Crystals of space group Fm-3m: looking for a chosen maximum zone-centre phonon frequency without LO shift

The question now is which of 11 crystals of space group Fm-3m has a maximum zone-centre phonon frequency without LO shift of 746.9 cm⁻¹, to within 30.0 cm⁻¹. I calculate the maximum zone-centre phonon frequency without LO shift with PET-MAD-S 1.6+D3(BJ) in UPET 0.3.1, one candidate at a time. From earlier calculations I already know the mean nearest-neighbour distance of each candidate:

| candidate | mean nearest-neighbour distance (Å) |
|---|---|
| V2CdO6 | 1.93 |
| Rb2TaNbS6 | 2.62 |
| Cs2SiF6 | 2.02 |
| Cs2PdCl6 | 2.62 |
| Ba2TiPbO6 | 2.18 |
| Cs2SnI6 | 3.14 |
| Na2TaNbS6 | 2.60 |
| Cs2PdI6 | 2.99 |
| Ba2YNbO6 | 2.21 |
| Cs2GeF6 | 2.11 |
| Cs2GeH6 | 2.00 |

For crystals of space group Fm-3m, I know from earlier results that the maximum zone-centre phonon frequency without LO shift mostly falls as the mean nearest-neighbour distance rises. Where I need a lower maximum zone-centre phonon frequency without LO shift, I pick a candidate whose mean nearest-neighbour distance is larger. My first choice is V2CdO6, with a result of 949.2 cm⁻¹. The result is too high. The next candidate should have a larger mean nearest-neighbour distance, so I take Cs2GeF6, with 2.11 Å, and obtain 585.8 cm⁻¹. A straight line through the last two results puts the target at a mean nearest-neighbour distance of about 2.03 Å. Of the crystals left, Cs2SiF6 comes nearest, at 2.02 Å, and it gives 723.6 cm⁻¹. That is within the tolerance, so this is the crystal I was looking for.